Picking out one of the crystals of space group P3m1 by its effective hole mass

The question is which of 8 crystals of space group P3m1 has an effective hole mass of 1.083 mₑ, within 0.030 mₑ. We calculate the effective hole mass with LDA in GPAW with local orbitals, one candidate at a time. The structures weren't relaxed again. They had been relaxed with PBE+D3(BJ) before. Earlier calculations give us the minimum direct gap for each candidate. They are collected here:

| candidate | minimum direct gap (eV) |
|---|---|
| Al3Ga5Se8 | 1.004 |
| Al3Ga5S8 | 1.744 |
| W4Te3Se5 | 0.965 |
| Al4Se3S | 1.996 |
| AuBiO2 | 0.655 |
| WMoTeS3 | 1.254 |
| Sn3SeS5 | 0.995 |
| ZrHfSn2S8 | 1.457 |

Among crystals of space group P3m1, a larger minimum direct gap has mostly gone with a smaller effective hole mass in earlier results, so we can use the minimum direct gap as a guide.

We start with Al3Ga5S8, and its effective hole mass comes out at 0.496 mₑ.

The value is below the target, so we move to W4Te3Se5, with its smaller minimum direct gap of 0.965 eV. It gives 1.069 mₑ.

Since the result is within the tolerance of the target value, this is the crystal we wanted.